The question addressed here is at which share of Ge replaced by Si the maximum atomic spin moment of VGe3 (Pm-3n) reaches 1.278 μB, within 0.005 μB, and calculations with GPAW at the PBEsol level are used to answer it. In practice this question can only be addressed at 0, 4.17, 8.33 and 16.67 %, since these are the only settings at which runs are possible.

The first run, at 4.17 %, gives 1.351 μB. This value is too high, and since a single run cannot show which direction to take, a second run is made at 0 %, giving 1.357 μB. The last step went the wrong way, so the next run is made on the other side, at 8.33 %, giving 1.277 μB. This lies within the tolerance, and the search ended there.